Determination of the biaxial strain in the (0001) plane at which MoP (WC type) attains a given volume per atom

For MoP (WC type), the volume per atom depends on the biaxial strain in the (0001) plane. The aim is to find the setting that gives 14.37 Å³ within a tolerance of 0.04 Å³, and PBEsol calculations in VASP are used for this. The settings at which a calculation may be performed are restricted to 0, +1.2, +2.4 and +3.6 %.

A first run is made at 0 %, and a value of 14.12 Å³ is obtained. It is known that stretching a crystal usually gives it more volume. With the current value too low, the setting is therefore moved to +2.4 %, and 14.59 Å³ is obtained.

The linear estimate from the last two runs is about +1.3 %. Since +1.2 % is the nearest available setting, it is chosen, and it gives 14.36 Å³. This value is accepted, as it lies within the tolerance of the target.